I looked for a crystal among 13 crystals of four elements with a mean nearest-neighbour distance of 1.6128 Å, within 0.0300 Å, calculating the mean nearest-neighbour distance for one candidate at a time with PBEsol in VASP.

I used the already known mean atomic masses of the candidates, collected in the following table.

```
candidate    structure  mean atomic mass (u)
TaGeSn2O8         Pmm2                 51.58
NaAlHg2S4        I-42m                 72.42
Sc2GaB3N6           Cm                 23.01
Al4Sb2AsP          I-4                 57.17
ZrTiSi3Ge           C2                 49.33
Sr2Mg3As2O2     I4/mmm                 47.78
SiGeSn2O8           P1                 38.84
Ir2RuMoSi8        P2/m                 67.18
AlGaIn2O6         Imm2                 42.23
Zr2V2ReW          C2/m                109.06
SmGa2FeNi        I-4m2                 80.87
Hf2TiVN4          Cmmm                 63.98
In2Ni6CuAu3       Pmm2                103.02
```

For crystals of four elements, earlier calculations show that the mean nearest-neighbour distance mostly rises with the mean atomic mass: a higher mean atomic mass usually comes with a larger mean nearest-neighbour distance. This guided my choice.

The first candidate is SiGeSn2O8, whose mean nearest-neighbour distance comes out as 1.7847 Å.

Because this is too high, I picked Sc2GaB3N6 next, with a lower mean atomic mass (23.01 u). The calculation yields 1.6265 Å.

That is within the tolerance of the target, and I stopped the search at this crystal.